The question is at which thickness of a film with (110) faces the electron affinity of PbTe (rock salt) reaches 4.309 eV, within 0.010 eV. Calculations with LDA in the unnamed plane-wave code answer it. Only the settings 4.5, 9, 13.5 and 18.1 Å are available for runs.

The search starts at 13.5 Å. The result is 4.271 eV.

The result lies below the target. The direction of change is not yet known. A second run follows at 4.5 Å. It gives 3.870 eV.

The last change made things worse. The next setting, 18.1 Å, lies in the opposite direction. It gives 4.308 eV.

This lies within the tolerance. The search ends after three runs.